Which biaxial strain in the (100) plane gives WMoO5 (Amm2) a volume per atom of 13.182 Å³? We accept results within 0.020 Å³. The calculations use VASP with PBE. Only a fixed set of settings can be used. These are -1.5, -1, -0.5 and 0 %.

The first run, at 0 %, gives 13.447 Å³. From physics we know that stretching a crystal usually gives it more volume. The current value is too high, so we move to -0.5 %. The result is 13.321 Å³. The linear estimate from the last two runs is about -1.05 %. The closest setting we can use is -1 %. There the result is 13.195 Å³. This is close enough to 13.182 Å³. The search ends after three runs.